# Tuning the volume per atom of In2Cu2Au (P3m1) by biaxial strain in the (10-10) plane

Which biaxial strain in the (10-10) plane gives In2Cu2Au (P3m1) a volume per atom of 17.208 Å³, within 0.030 Å³? Runs with PBEsol in the unnamed plane-wave code settle it. The search is limited to -2, -1, 0, +1 and +2 %, as runs at other settings are not possible.

At 0 % the result is 17.497 Å³.

So far the result is too high. Because stretching a crystal usually gives it more volume, the search moves to −2 %, which gives 17.207 Å³. That result is close enough to 17.208 Å³. The search stops after two runs.